**Among crystals that contain zirconium: a crystal with a specified mean nearest-neighbour distance**

Among 13 crystals that contain zirconium, the task is to find a crystal whose mean nearest-neighbour distance is 1.91 Å to within 0.03 Å. The mean nearest-neighbour distance is calculated with MACE-MPA-0, in MACE 0.3.16, candidate by candidate.

The candidates are listed below with their mean atomic mass, which is already known.

```
candidate,mean atomic mass (u)
ZrPtGe3S7 (I4mm),60.7
ZrTi2Si2 (I4/mmm),48.6
ZrHfTa2O8 (I-4),63.3
ZrSiGeN4 (Pm),35.4
ZrHfSi2O8 (I-4),37.8
Zr3Ti4MoSi8 (Pmm2),49.1
BaSrZrSnO6 (P4/mmm),53.1
ZrHf3O8 (P4/mmm),62.9
Zr2V3Ni (R-3m),65.7
Ba3ZrPb2O9 (P4/mmm),70.8
Zr6NbGeO16 (C2),40.4
Zr2SnPb3O9 (Cmmm),71.1
ZrNb2Ru2N5 (Imm2),54.9
```

For crystals that contain zirconium, earlier data link a higher mean atomic mass to a larger mean nearest-neighbour distance in most cases, and this steers the selection. The first candidate is ZrTi2Si2, with a mean nearest-neighbour distance of 2.53 Å. As the value is above the target, ZrHfSi2O8 is chosen next for its lower mean atomic mass of 37.8 u. It yields 1.75 Å. A straight line through the last two results puts the target at a mean atomic mass of about 40.0 u. Of those left, Zr6NbGeO16 comes nearest (40.4 u) and gives 1.99 Å. Search closed without a match. On the results so far and the rule guiding the search, the wanted crystal should have a mean atomic mass between 37.8 u and 40.4 u, but none of the untried candidates falls within that range. The nearest result was that of Zr6NbGeO16, at 1.99 Å.